For MnFeNi5Pt (Pmmm), which biaxial strain in the (001) plane gives a density of 11.403 g/cm³, within 0.030 g/cm³? I find out by running PBEsol calculations in the unnamed code. You can choose among -4.5, -3, -1.5 and 0 %, since these are the settings at which runs can be done.

I begin with 0 %, which yields 10.894 g/cm³.

The value so far is too low. Since stretching a crystal usually lowers its density, I know which side to search on, and I try -3 % next. It gives 11.266 g/cm³.

I fit a straight line to the last two runs and read off about -4.1 %. The run at -4.5 %, the nearest available setting, gives 11.409 g/cm³.

This is within the tolerance of the target, so I stop here after three runs.